Finding the biaxial strain in the (10-10) plane at which IrRu (WC type) reaches a wanted Fermi velocity

Using Quantum ESPRESSO 7.5 with PBEsol, we search for the biaxial strain in the (10-10) plane at which the Fermi velocity of IrRu (WC type) equals 5.69 ×10⁵ m/s, allowing 0.01 ×10⁵ m/s. Runs can be performed at -1, -0.5, 0, +0.5 and +1 %, but not at any intermediate setting.

At 0 %, the first result is 5.62 ×10⁵ m/s. This is too low, and one run does not show which way to go, so we try -0.5 %, which gives 5.69 ×10⁵ m/s. This lies within the tolerance, which completes the search.